For FeCoNi (P2/m), the strain along [001] under uniaxial stress giving a volume per atom of 11.071 Å³, to within 0.010 Å³, was sought through a series of calculations with PBE in VASP. At no setting other than -1.6, -0.8, 0, +0.8 and +1.6 % was a run possible.

At 0 %, the starting point, the result was 11.171 Å³.

The result up to this point was too high. Because stretching a crystal usually gives it more volume, the setting was changed to -0.8 %. This gave 11.123 Å³.

From the last two runs, a linear estimate placed the target at roughly -1.67 %. The nearest setting available was -1.6 %, which gave 11.078 Å³.

This met the tolerance, and the search stopped after three runs.